### Share of Ge replaced by Si required for a target lattice parameter c in Ge5Sn3 (Cm)

The share of Ge replaced by Si that brings the lattice parameter c of Ge5Sn3 (Cm) to 7.1866 Å ± 0.0100 Å is sought, using r2SCAN in VASP 6.6.1. Only the following settings are available for runs: 0, 40, 60, 80 and 100 %.

Run 1 is at 100 %: 7.1368 Å. The opening run at the end of the available range fell short of the target. With one side excluded, 60 % is tried next. It gives 7.2312 Å. A straight-line estimate gives about 79 %. The nearest setting, 80 %, yields 7.1921 Å. With this result inside the tolerance, the search ends. It took three runs.